The aim is to identify which of 11 crystals that contain molybdenum has a formation energy of -0.583 eV/atom, within 0.020 eV/atom. The formation energy is calculated for one candidate at a time, using PBE+D3(BJ) in VASP 6.6.1.

The volume per atom of each candidate is known from earlier calculations and is listed below.

\begin{tabular}{lrr}
\hline
candidate & structure & volume per atom (Å³) \\
\hline
ReW2MoS8 & P-6m2 & 17.252 \\
TiW2MoS8 & P3m1 & 17.533 \\
NbW2MoSe8 & P-6m2 & 20.117 \\
ReMoSe2S2 & P3m1 & 18.145 \\
W3MoTe5Se3 & Pm & 23.084 \\
Mo4Se7S & Cm & 19.434 \\
HfReWMoSe8 & Pmm2 & 20.427 \\
MoO3 & Ama2 & 15.532 \\
TiMo3S8 & P-6m2 & 17.461 \\
TiWMo2S8 & Pm & 17.725 \\
MoSO & P4/nmm & 13.456 \\
\hline
\end{tabular}

In earlier results for crystals that contain molybdenum, those with a larger volume per atom have mostly shown a higher formation energy. The search makes use of this relation when selecting candidates.

Starting with NbW2MoSe8, the result obtained is -0.651 eV/atom.

Since the result falls short of the target, the next candidate should have a larger volume per atom. HfReWMoSe8, at 20.427 Å³, is selected and yields -0.590 eV/atom.

This crystal meets the criterion, and no further candidates need to be examined.